This search looks among 11 crystals that contain scandium for one whose density equals 3.4 g/cm³, within 0.1 g/cm³. Candidates are calculated one after the other with revTPSS in VASP 6.6.1. For all candidates, the mean atomic mass is available before the search begins. The values are as follows.

| candidate | structure | mean atomic mass (u) |
|---|---|---|
| Sc2Ge2B | I4/mmm | 49.20 |
| ScN | P6_3/mmc | 29.48 |
| Sc2InN3 | P-3m1 | 41.13 |
| ScBO3 | R-3c | 20.75 |
| Sc2AlN3 | I4/mmm | 26.49 |
| Sc2CdS4 | spinel | 47.22 |
| Y2Sc3AlN6 | Cm | 35.31 |
| ScGaIn2N4 | Cm | 50.04 |
| Sc2GaN3 | P-3m1 | 33.61 |
| ScAlAg2 | Heusler | 71.92 |
| ScNbO4 | P-4m2 | 33.64 |

The choice of candidates is guided by earlier results for crystals that contain scandium: there, a higher mean atomic mass mostly comes with a higher density. Starting with ScGaIn2N4, the calculated density is 5.8 g/cm³. Because the value is too high, the search turns to Sc2AlN3, which has a lower mean atomic mass (26.49 u). The calculation gives 4.1 g/cm³. Since the value is too high, a candidate with a lower mean atomic mass is chosen next. This is ScBO3, whose mean atomic mass is 20.75 u, and its result is 3.4 g/cm³. The search is complete after three runs, because this crystal matches the target within the tolerance.